## Matching a prescribed mean nearest-neighbour distance within a set of crystals of space group I4mm that contain antimony

Among 13 crystals of space group I4mm that contain antimony, the aim is to find one with a mean nearest-neighbour distance of 2.8396 Å, within 0.0200 Å, calculating one candidate at a time with PBE in the unnamed code.

The following table gives the known mean atomic mass of every candidate.

| candidate | mean atomic mass (u) |
|---|---|
| ScGaInSb3 | 99.13 |
| In2BSbP2 | 70.69 |
| BaPtSb3 | 139.54 |
| Ga4BiSb3 | 106.64 |
| SrPtSb3 | 129.60 |
| Ca4BiSbO | 72.44 |
| AlIn2SbP2 | 73.39 |
| Sr4Sn2BiSbP4 | 86.88 |
| Ga4Bi3Sb | 128.45 |
| GaIn2SbAs2 | 95.16 |
| GaInSbN3 | 58.05 |
| La4BiSb | 147.73 |
| GaIn2SbP2 | 80.51 |

For crystals of space group I4mm that contain antimony, earlier results indicate that a higher mean atomic mass usually comes with a larger mean nearest-neighbour distance. The search uses this as a guide.

With GaIn2SbAs2 as the first candidate, the result is 2.7706 Å.

Too low a result points to a higher mean atomic mass, and Ga4BiSb3, at 106.64 u, is calculated next, yielding 2.8492 Å.

This crystal is therefore the one that was sought.